## AgAuPt2 (P2/m): setting the mean nearest-neighbour distance by biaxial strain in the (001) plane

At which biaxial strain in the (001) plane does the mean nearest-neighbour distance of AgAuPt2 (P2/m) reach 2.807 Å, within 0.004 Å? Calculations with PBEsol in VASP answer this. At settings other than -1.5, -0.75, 0, +0.75 and +1.5 %, no runs can be done.

Starting at 0 % yields 2.785 Å. So far the result is too low. Because stretching a crystal usually moves its atoms apart, the search turns to +0.75 %. The run there gives 2.806 Å. This falls within the tolerance, so the search for 2.807 Å ends with two runs.